Sought: a crystal among 14 crystals that contain indium with a band gap of 1.98 eV, to within 0.07 eV. Calculations use HSE06 in VASP 6.6.1, one candidate after another. The structures used here had earlier been relaxed with r2SCAN.

The mean atomic mass of each candidate is already known:

```
candidate       structure  mean atomic mass (u)
AlIn2Sb3             P3m1                103.65
In3SbP2              Imm2                 88.03
Ga2InAs3             Imm2                 79.84
In3AsP2             I-4m2                 80.22
ScAlGaIn3N6            Cm                 47.51
In5SbAs3P              Cm                 95.16
Al2In3P5              R3m                 55.33
YGaIn2N4               Pm                 55.54
In2CuAuTe2Se2          C2                112.91
In3AsP2              Imm2                 80.22
AlGaIn2P4           P-4m2                 56.28
InAg3          Cu3Au type                109.61
AlGaIn2BSb5            C2                 94.60
AlGaIn2Sb3As         Amm2                 95.82
```

For crystals that contain indium, earlier results show that the band gap is mostly smaller when the mean atomic mass is higher, so the next candidate is chosen with that in mind.

The search starts with In3SbP2, which gives 0.68 eV. The value falls short, so the next candidate has a lower mean atomic mass: ScAlGaIn3N6 (47.51 u), giving 2.08 eV. A straight line through the last two results puts the target at a mean atomic mass of about 50.40 u. Of those left, Al2In3P5 comes nearest (55.33 u), and it gives 1.96 eV. This crystal meets the target within the tolerance, which ends the search.